Which of 9 crystals of space group P-6m2 that contain tin has a maximum zone-centre phonon frequency without LO shift of 277.0 cm⁻¹, within 4.0 cm⁻¹? The candidates are calculated one by one with PET-OMat-S in UPET 0.3.1. For all candidates, the mean atomic mass is available beforehand. The values are as follows.

| candidate | mean atomic mass (u) |
|---|---|
| GaFe6Sn | 65 |
| Y2CuSnS6 | 55 |
| Al2Ni7Sn2 | 64 |
| Co7Sn4 | 81 |
| InCu9Sn2 | 77 |
| InAg9Sn2 | 110 |
| Ge3Sn | 84 |
| CoAg2Sn2 | 102 |
| Cu2AuSn | 111 |

In earlier results for crystals of space group P-6m2 that contain tin, the mean atomic mass and the maximum zone-centre phonon frequency without LO shift mostly move in opposite directions: a higher mean atomic mass goes with a lower maximum zone-centre phonon frequency without LO shift. This is used to select candidates. The first crystal calculated is InCu9Sn2, with the result 227.5 cm⁻¹. Since the value is too low, a candidate with a lower mean atomic mass follows, namely Al2Ni7Sn2 with 64 u. The calculation gives 312.1 cm⁻¹. A straight line through the last two results puts the target at a mean atomic mass of about 69 u. Of the remaining candidates, GaFe6Sn comes nearest (65 u), and it gives 282.9 cm⁻¹. After three runs, no crystal satisfying the criterion has been found. The results obtained and the rule that directed the search indicate a mean atomic mass in the range from 65 u to 77 u for the wanted crystal. No candidate that has not yet been tried lies in this range. The nearest value recorded is 282.9 cm⁻¹, for GaFe6Sn.